### Picking one of the crystals that contain sulfur by its effective electron mass

The goal is an effective electron mass of 0.92 mₑ, within 0.05 mₑ, among 14 crystals that contain sulfur. The candidates are calculated one by one with r2SCAN in VASP. Earlier calculations already give the band gap of each candidate, as listed in the table below.

| candidate | structure | band gap (eV) |
|---|---|---|
| Mg3Zn3TeSe3S2 | Pm | 1.7 |
| LuYS3 | R32 | 2.9 |
| SrMoS4 | I4_1/a | 1.0 |
| Pb3Te2S | I4/mmm | 0.6 |
| Ga4SeC2S | I-4 | 1.8 |
| GaInS3 | P6_3/mmc | 0.3 |
| CdHgS2 | P-4m2 | 0.6 |
| ScPS4 | I-4 | 1.9 |
| Cs2CdSeSO6 | R3m | 3.8 |
| GeBi2Te2S2 | Cm | 0.4 |
| CdHg2S3 | Cmc2_1 | 0.4 |
| Al3InS6 | Cm | 1.8 |
| Mg5HgS6 | P3m1 | 1.8 |
| Na3BS3 | C2/c | 3.0 |

Earlier results for crystals that contain sulfur show that those with a larger band gap mostly have a larger effective electron mass, and this guides which candidate to try next.

1. The first candidate is ScPS4, and its effective electron mass comes out as 1.38 mₑ.
2. Because the result is too high, we choose SrMoS4 next, whose band gap of 1.0 eV is smaller. Its value is 0.91 mₑ.

This is the crystal we were looking for, so the search ends here, after two runs.